This section searches for the strain along [001] under uniaxial stress at which BeS (zinc blende) has a band gap of 3.043 eV, within 0.020 eV. The runs use PBE in Elk. The data set covers -3, -2, -1 and 0 % and no intermediate settings.

The first run, at -2 %, gives 2.913 eV. This is too low, and one run does not show which way to go, so a second run follows at 0 %. It gives 3.148 eV. Drawing a straight line through the last two results puts the target near -0.9 %. The closest setting on offer, -1 %, gives 3.030 eV. Since this lies within the tolerance of the target, no further runs are needed.